This entry looks for the pressure at which BeO (wurtzite) has a Poisson's ratio of 0.2532, within 0.0020. The runs use PET-OMAD-S in UPET. Runs are available only at 0, 3, 6 and 12 GPa.

First run: 0.2217 at 0 GPa.

The search began at the end of the range. That first value was too low. So the remaining settings all lie on one side. Next comes 3 GPa, which gives 0.2297.

The next setting comes from a straight line through the last two runs, which gives about 11.8 GPa. The nearest available choice is 12 GPa. The run there gives 0.2532.

This is within the tolerance of the target. The search ends.